The task is to identify, among 15 crystals that contain niobium, one with an effective electron mass of 2.762 mₑ within 0.070 mₑ. Calculations with PBEsol in VASP are carried out for one candidate at a time. Earlier calculations give the following values of the band gap for the candidates.

```
candidate      structure  band gap (eV)
Li3NbS4            P-43m            2.8
BaNaTiNbO6         F-43m            1.7
Li3NbTe3Se           R3m            1.5
NbGaO4              Cmmm            1.6
Li4TaNbVBiO12         R3            1.6
SrLi2Nb2O7        I4/mmm            1.6
NbCu3S2O2           Cmm2            1.2
Nb2Sn2Pb4O13        Imm2            1.4
Li4Nb4SO7             Cm            1.3
NbCu3SeS3            R3m            1.5
NaTaNbAgO6            R3            2.7
Sc2TaNbGe4O16         C2            3.0
TaNbAg2O6           P4/m            1.1
K2NaTaNb2O9           Pm            1.9
Nb3VFe4Sb4         P-43m            0.3
```

Earlier results for crystals that contain niobium show that those with a larger band gap mostly have a larger effective electron mass, and this guides the choice of candidates.

The first candidate is Nb2Sn2Pb4O13, whose effective electron mass comes out as 0.347 mₑ.

As the value is too low, the search moved to a larger band gap, taking Sc2TaNbGe4O16 (3.0 eV). The outcome was 2.810 mₑ.

This identifies the crystal sought, and no further candidates need to be examined.